The task is to find, among 8 crystals with the rock-salt structure, one whose minimum direct gap equals 3.662 eV within 0.100 eV. Each candidate is calculated in turn with ABINIT 10.8.3 at the G0W0@LDA level. The calculations were performed on structures previously relaxed at the r2SCAN level.

The following table gives the mean atomic mass, already known, for every candidate.

```
candidate  mean atomic mass (u)
SrS                       59.84
AgBr                      93.89
BaO                       76.66
CaO                       28.04
NaBr                      51.45
LiI                       66.92
ZnO                       40.69
RbCl                      60.46
```

Earlier results for crystals with the rock-salt structure show that a higher mean atomic mass mostly goes with a smaller minimum direct gap. This is used to guide the choice of candidates.

A first calculation is made for ZnO, giving 3.792 eV.

Too high a value calls for a higher mean atomic mass, and NaBr, with 51.45 u, is calculated next, yielding 6.545 eV.

The result for NaBr moved away from the target, contrary to the rule of thumb, so the mean atomic mass is evidently not the only factor. The search is continued. As the value lies above the target, AgBr is selected, having a higher mean atomic mass of 93.89 u. It gives 3.728 eV.

This is the crystal that was sought, and the search ends after three runs.